At which biaxial strain in the (100) plane does the density of HfSiSe (P4/nmm) come to 8.694 g/cm³, within 0.020 g/cm³? We answer this with PET-OMat-S calculations in UPET. Runs are available at -1, 0, +1 and +2 % and at no other setting.

The first run, at 0 %, gives 8.601 g/cm³.
With the value too low, the study turns to the side that the physics favours, because stretching a crystal usually lowers its density. It runs -1 % and obtains 8.702 g/cm³.
The result lies within the tolerance, which ends the search after two runs.
From an interpolation between the runs, we estimate that -0.92 % gives exactly 8.694 g/cm³.